Step by step: matching a target band gap among crystals that contain zinc

The task is to pick, from 10 crystals that contain zinc, a crystal whose band gap is 2.648 eV, give or take 0.100 eV. Each candidate is calculated in turn with r2SCAN, using the unnamed plane-wave code.

Here are the candidates together with their mean nearest-neighbour distances, taken from earlier calculations.

```
candidate,structure,mean nearest-neighbour distance (Å)
Mg4Zn3O7,R-3m,2.112
ZnBeSe2,R3m,2.290
NaScZn4P4,P2/m,2.454
Ba2ZnAsN,P2_1/m,2.356
Ca3ZnCu2O6,P2/m,2.055
Zn2AlAgSe4,I-42m,2.443
ZnHg3Se4,P-43m,2.548
Zn3Sb2,P4_2/nmc,2.630
Zn3AlInO6,R3m,1.950
Zn6TeSeS4,P3m1,2.366
```

Let us use what is already known about crystals that contain zinc. For these crystals, earlier results show that a larger mean nearest-neighbour distance mostly comes with a smaller band gap, and this helps us decide which candidate to try.

1. We start with Zn3Sb2, whose band gap comes out as 0.000 eV.
2. Too low, so next comes Mg4Zn3O7 with a smaller mean nearest-neighbour distance of 2.112 Å, giving 2.672 eV.

This matches the target of 2.648 eV, so this crystal is the one we were looking for. The search took two runs.